A value of the pressure is sought for which ZnO (wurtzite) has a volume per atom of 10.62 Å³, within 0.06 Å³. The volume per atom is calculated with PBEsol using Quantum ESPRESSO 7.5. Runs are limited to the following settings: 0, 5, 10 and 20 GPa.

Starting at 0 GPa, the calculation yields 11.79 Å³. The current value being too high, the next setting is taken on the side indicated by the fact that pressure lowers the volume per atom. At 10 GPa, 11.11 Å³ is found. On a straight line through the last two results the target lies near 17.2 GPa. This is approximated by 20 GPa, which gives 10.59 Å³. The tolerance is met, and no further runs are needed. In all, three runs were made.